For AlRu (CsCl type), the question is which shear strain between [110] and [001] gives a maximum zone-centre phonon frequency without LO shift of 322.67 cm⁻¹ within 2.00 cm⁻¹. Each run is a PBEsol calculation in VASP. The entries for this crystal cover 0, +1.5, +3 and +4.5 % and no other settings.

Starting at +1.5 %, the run gives 333.62 cm⁻¹. The value is above the target. With one point the direction is unknown, so the next run is at +4.5 %, giving 355.74 cm⁻¹.

A linear estimate through the last two points gives about 0.0 %, so the next run is at 0 %. It yields 322.98 cm⁻¹. The result lies within the tolerance, and the search stops here.